Target: a mean nearest-neighbour distance of 2.5749 Å for MgTe (wurtzite), within 0.0030 Å. Setting varied: share of Te replaced by Se. Method: PBEsol in GPAW. The data set covers 0, 16.7, 66.7, 83.3 and 100 % and no other settings.

The search begins at 66.7 %, with a result of 2.6079 Å. This is too high. One run does not show which way to go, so a second run is made at 16.7 %. It gives 2.6974 Å.

By a straight line through the last two points, the target lies at about 85 %. Nearest setting: 83.3 %. Result: 2.5852 Å. This is closer, but not close enough. We go further, to 100 %. The result is 2.5690 Å. No setting meets the target. 83.3 % and 100 % are neighbours, and the target of 2.5749 Å lies between their results. Neither result is within the tolerance. The closest is 100 %, with 2.5690 Å. A straight line between the two results reaches 2.5749 Å at about 94 %.